The aim of this series is to determine at which share of Ti replaced by Zr the volume per atom of TiSiGe (F222) reaches 15.21 Å³, within 0.10 Å³. Calculations with PET-OMat-S in UPET are used to answer this. Runs are possible at 0, 25, 50, 75 and 100 % and at no other settings.

The initial run was made at 25 % and produced 15.81 Å³. To determine the direction of change, given that the value is too high, a second run was made at 0 %. It produced 15.16 Å³. The tolerance is met, and the search is accordingly closed.